We search 9 sheets that contain selenium for an electron affinity of 3.7 eV within 0.1 eV, calculating each candidate separately with r2SCAN+D3(BJ) in GPAW. The crystal structures come from an earlier relaxation with PBE+D3(BJ). The following table lists the band gap for each candidate, taken from earlier calculations.

```
candidate                  form  band gap (eV)
SnSe2                  2 layers            0.9
BiSbTeSe2  parallel, Se over Te            0.8
Bi2TeSe2           single layer            1.5
GeSnSe2S2              2 layers            0.4
Al2SeS                 3 layers            1.8
GeSnSe4                3 layers            0.2
GeSn2Se6           single layer            0.6
GaSe                   2 layers            2.0
Bi2Se3                 2 layers            0.7
```

This trend holds for sheets that contain selenium in earlier results: as the band gap gets larger, the electron affinity mostly gets smaller. It guides which candidate comes next. The search begins with SnSe2, which gives 5.3 eV. To bring the value down, the next candidate is Al2SeS, with a larger band gap of 1.8 eV. It gives 4.1 eV. The result exceeds the target. We pick GaSe, with a larger band gap of 2.0 eV, and obtain 3.7 eV. This is the crystal the search looks for, so the search stops.